Screening crystals of space group Cm for a target band gap

Which of 8 crystals of space group Cm has a band gap of 1.7 eV, within 0.1 eV? We calculate the band gap one candidate at a time with r2SCAN in the unnamed plane-wave code. The calculations use structures previously relaxed with PBE.

Already known for all candidates is the mean atomic mass, shown below.

| candidate | mean atomic mass (u) |
|---|---|
| Cd7HgSe2S6 | 83.6 |
| Y2TaAsO8 | 46.8 |
| GaInO3 | 46.5 |
| LuZrAuPt3 | 174.7 |
| Ga6SbAs3PN | 67.5 |
| MgZnO2 | 30.4 |
| Ge2Sn2C | 78.9 |
| Ge2Bi2Te5 | 133.5 |

For crystals of space group Cm, earlier results link a higher mean atomic mass mostly to a smaller band gap. This guides the selection. We start with Ga6SbAs3PN, whose band gap comes out as 0.0 eV. The result falls short of the target. Next is GaInO3, with a lower mean atomic mass of 46.5 u, which yields 1.7 eV. This crystal is the one sought, and the search ends.